A survey of crystals of space group I-43m for a chosen formation energy

The task is to find, among 12 crystals of space group I-43m, a crystal with a formation energy of -2.43 eV/atom, give or take 0.07 eV/atom. Calculations with MACE-MPA-0, carried out in MACE, are made for one candidate after another.

The table below lists, for each candidate, the volume per atom obtained in earlier calculations.

```
candidate  volume per atom (Å³)
Li3SbS4                   19.82
Eu3In4Pd4                 25.53
Lu3Sb5O12                 15.59
Na3SbS4                   24.05
Eu3Sb5O12                 16.61
Eu3In4Pt4                 25.55
VTl3Se4                   29.67
TaTl3Se4                  31.24
Na3SbSe4                  27.33
La3Sb5O12                 18.17
Cu3SbS4                   17.72
TaTl3S4                   29.22
```

In earlier results for crystals of space group I-43m, a larger volume per atom has mostly been accompanied by a higher formation energy. We use this trend to decide which of the candidates to examine.

Our first calculation is for VTl3Se4, and it returns a formation energy of -0.56 eV/atom. That result is too high, so a crystal with a smaller volume per atom comes next: Cu3SbS4, whose volume per atom is 17.72 Å³. It gives 0.34 eV/atom. Cu3SbS4 brings the value further from the target, contrary to the guide. The volume per atom is therefore not all that counts, and the search continues. Being above the target, the result points toward a smaller volume per atom, so we calculate Lu3Sb5O12 (15.59 Å³) and find -2.42 eV/atom. With that, the search is over, since this crystal matches the target within the tolerance after three runs.